We calculate the in-plane stress of HfC (rock salt) with PBE in GPAW at several values of the biaxial strain in the (110) plane, and stop when it reaches -14.0 GPa within 2.0 GPa. We restrict the search to -3, -1.5, +1.5 and +3 %, since the setup allows runs at these settings only.

At +1.5 %, the first calculation yields 7.6 GPa.

The last run leaves the value too high. It is known that more stretching needs more tensile stress. Accordingly, the next run takes -1.5 %, giving -8.5 GPa.

A linear estimate from the last two runs puts the target near -2.5 %. We run the nearest available setting, -3 %, and get -18.1 GPa.

The target of -14.0 GPa lies between the results for -3 % and -1.5 %, two neighbouring settings, but neither result falls within the tolerance. The closest is -3 %, with -18.1 GPa. A straight line between the two results reaches the target at about -2.4 %.